The in-plane stress of NiCu8Ag6Pt (Pm) as a function of the biaxial strain in the (010) plane

To determine the biaxial strain in the (010) plane at which NiCu8Ag6Pt (Pm) attains an in-plane stress of -2.7 GPa, within 0.5 GPa, a series of PBEsol calculations was carried out in the unnamed plane-wave code. Calculations are available only at -2.4, -1.2, +1.2 and +2.4 %, so the search is confined to these settings.

At +2.4 %, the initial run yields 5.6 GPa. Because more stretching needs more tensile stress, a result that is too high points to the side of the range where +1.2 % lies, and the run at that setting gave 2.9 GPa.

Drawing a straight line through the last two points suggests a setting of about -1.3 %. The calculation at -1.2 %, the nearest possible value, gives -2.5 GPa. This meets the target: at -1.2 % the value is -2.5 GPa, reached after three runs.